The change in volume per atom of Y (hcp) was to be brought to -8.84 %, within 0.40 %, by choosing the pressure. Each run used PBEsol in GPAW. Runs were possible only at 1.5, 3, 4.5 and 6 GPa.

The first run, at 6 GPa, gave -11.48 %. Since the opening run sat at the edge of the available settings and came out too low, only one direction was left to search. 3 GPa followed and returned -6.37 %. The last two results, joined by a straight line, pointed to about 4.5 GPa. The nearest setting was 4.5 GPa, which gave -9.07 %. As this lay within the tolerance, the search stopped here, having used three runs.